**Finding the biaxial strain in the (001) plane at which InTlSe2 (I4/mcm) reaches a target density**

The task is to tune the biaxial strain in the (001) plane for InTlSe2 (I4/mcm) until its density is 8.09 g/cm³, give or take 0.01 g/cm³. Each run is an LDA calculation in VASP. The available settings are -0.75, 0, +0.75 and +1.5 %. No other values can be run.

The first run is at +0.75 %. It gives 7.93 g/cm³. We try 0 % next, because the value is too low and stretching a crystal usually lowers its density. The run gives 8.01 g/cm³. A straight line through the last two runs reaches the target at about -0.75 %. The nearest available setting is -0.75 %. It gives 8.09 g/cm³. The result lies within the tolerance, so the search is over.